We search 11 point defects in crystals that contain aluminium for a substitution energy of 2.15 eV within 0.10 eV, computing one candidate at a time with PBE in VASP. The table below lists the distance to the site's neighbours of each candidate, taken from earlier calculations.

| candidate | crystal structure | defect | mean distance to neighbours (Å) |
|---|---|---|---|
| NaAlSi | Cmme | Sn-doped, −1% biaxial strain in the (110) plane, cell of 24 atoms | 2.784 |
| AlGaO3 | R3c | Hg-doped, cell of 40 atoms | 2.269 |
| TaNb3Al12 | Pmmm | V-doped, cell of 32 atoms | 2.797 |
| Sc2AlInN4 | C2/m | Ga-doped, cell of 32 atoms | 2.216 |
| AlIr | P3m1 | Si-doped, −3% biaxial strain in the (0001) plane, cell of 32 atoms | 2.645 |
| CsAl3 | I-4m2 | Pb-doped, cell of 24 atoms | 2.828 |
| RbLaAl2As2 | Pm | Sn-doped, cell of 24 atoms | 2.836 |
| ScAlInN3 | P-3m1 | C-doped, cell of 48 atoms | 2.307 |
| Al2AsP | P3m1 | Ge-doped, +1.2% biaxial strain in the (0001) plane, cell of 36 atoms | 2.472 |
| TiTaAl6 | Cmmm | Mo-doped, cell of 32 atoms | 2.812 |
| MgAl | R-3m | Sn-doped, cell of 32 atoms | 3.113 |

Past results for point defects in crystals that contain aluminium guide the search. In these crystals a larger distance to the site's neighbours mostly means a lower substitution energy.

Sn-doped MgAl comes first, with a substitution energy of −0.20 eV.

To raise the value, you take Sn-doped NaAlSi, with a smaller distance to the site's neighbours (2.784 Å), and obtain 0.13 eV.

The result lies below the target. You move to a smaller distance to the site's neighbours and pick C-doped ScAlInN3 (2.307 Å), which yields 2.73 eV.

Joining the last two results by a straight line, you expect the target at a distance to the site's neighbours of about 2.413 Å. You pick Ge-doped Al2AsP, at 2.472 Å, and get 2.21 eV.

The value is close enough to 2.15 eV, so this crystal is the answer.